## A crystal with a given surface energy among films with (11-20) faces

Which of 11 films with (11-20) faces has a surface energy of 0.65 J/m², within 0.07 J/m²? The surface energy is calculated one candidate at a time with PBE in VASP.

Earlier calculations give the mean nearest-neighbour distance for each candidate. These values are listed below.

| candidate | crystal structure | film | mean nearest-neighbour distance (Å) |
|---|---|---|---|
| Si4GePb(11-20) | P3m1 | 6.1 Å | 2.41 |
| ZrHfN2(11-20) | P-6m2 | 7.9 Å | 2.17 |
| ScAlN2(11-20) | R-3m | 6.1 Å | 1.94 |
| Sr2SO(11-20) | R-3m | 4.0 Å | 2.45 |
| GaAlP2(11-20) | P3m1 | 11.7 Å | 2.35 |
| InBPN(11-20) | R3m | 6.8 Å | 1.76 |
| Ca2NCl(11-20) | P-3m1 | 5.4 Å | 2.39 |
| FePd(11-20) | WC type | 8.2 Å | 2.54 |
| TiSiC2(11-20) | P6_3mc | 4.8 Å | 1.87 |
| Mg5Se2S3(11-20) | R3m | 6.2 Å | 2.43 |
| Mn2BiSb(11-20) | P-6m2 | 4.2 Å | 2.68 |

Among films with (11-20) faces, earlier results link a larger mean nearest-neighbour distance to a lower surface energy in most cases. We use this to choose. The search begins with InBPN(11-20). The calculated surface energy is 0.82 J/m². Too high. Next is TiSiC2(11-20), whose mean nearest-neighbour distance is larger at 1.87 Å. The result is 1.95 J/m². TiSiC2(11-20) did not follow the expected trend. Its result moved away from the target, so the mean nearest-neighbour distance does not explain everything. The search continues. To bring the value down, a crystal with a larger mean nearest-neighbour distance is chosen. This is Ca2NCl(11-20) (2.39 Å), which gives 0.89 J/m². From a straight line through the last two points, the target lies near a mean nearest-neighbour distance of 2.51 Å. We take FePd(11-20), at 2.54 Å, and get 1.53 J/m². For FePd(11-20), the value moved the wrong way. The mean nearest-neighbour distance is therefore not the only factor. The search goes on. To bring the value down, a crystal with a larger mean nearest-neighbour distance is chosen. This is Mn2BiSb(11-20) (2.68 Å), which gives 0.61 J/m². This is the crystal sought. The search ends after five runs.